## Target density: a search over crystals that contain arsenic

Which of 11 crystals that contain arsenic has a density of 4.317 g/cm³, within 0.200 g/cm³? The density is calculated one candidate at a time with PBE in VASP.

The mean atomic mass of each candidate is already known. It is listed below.

| candidate | mean atomic mass (u) |
|---|---|
| Al3Ga2As5 (R3m) | 60 |
| Ba3Zn3As2TeO14 (P321) | 48 |
| CaLi3MnAs3 (R-3) | 43 |
| AlGa3In2AsP5 (P1) | 58 |
| EuCo2As2 (I4/mmm) | 84 |
| Zr2As3PS12 (Pm) | 46 |
| Mn2AsP (Pmc2_1) | 54 |
| BaSrAs (I4/mmm) | 100 |
| In2AsP (R3m) | 84 |
| Ru2SiAs (Heusler) | 76 |
| Al3SbAsP (Imm2) | 51 |

Earlier results for crystals that contain arsenic show that those with a higher mean atomic mass mostly have a higher density. This guides the choice.

First candidate: Al3SbAsP. Result: 3.467 g/cm³. The value is below the target, so we pick a higher mean atomic mass. AlGa3In2AsP5 has 58 u and gives 4.181 g/cm³. This crystal is the one that was looked for.